The aim is to find which of 12 crystals that contain selenium has a shear modulus of 17.6 GPa, within 1.0 GPa. The shear modulus is calculated with PBE+D3(BJ) in the unnamed code, one candidate at a time.

The table below gives the volume per atom of each candidate, taken from earlier calculations.

| candidate | structure | volume per atom (Å³) |
|---|---|---|
| NbSe2 | CdI2 type | 20.74 |
| HfTeSe | P3m1 | 26.57 |
| FeSe2 | Pa-3 | 15.54 |
| TaWSe3S | P3m1 | 19.93 |
| HfPt2Se6 | C2/m | 21.93 |
| GaInTeSe | Cm | 30.37 |
| InSe | rock salt | 24.88 |
| Hf2Se3S | P-3m1 | 23.71 |
| Nb2Mo2TeSe7 | P3m1 | 20.97 |
| Mo4Te3Se3S2 | P3m1 | 20.63 |
| Hf3Se5S | P31m | 23.91 |
| Al3Tl3TeSe5 | Cm | 28.42 |

Among crystals that contain selenium, a larger volume per atom has mostly gone together with a lower shear modulus in earlier results, and the search uses this as a guide.

1. For FeSe2, the first candidate, the result is 110.2 GPa.
2. To bring the value down toward the target, we move to a larger volume per atom with GaInTeSe, whose volume per atom is 30.37 Å³. Its result is 12.4 GPa.
3. A straight line through the last two results puts the target at a volume per atom of about 29.58 Å³. Of the crystals left, Al3Tl3TeSe5 comes nearest (28.42 Å³), and it gives 14.3 GPa.
4. Joining the last two results with a straight line points to a volume per atom of about 25.03 Å³. Among those still untried, InSe (24.88 Å³) is nearest, and its result is 17.0 GPa.

This crystal meets the requirement, and the search is complete after four runs.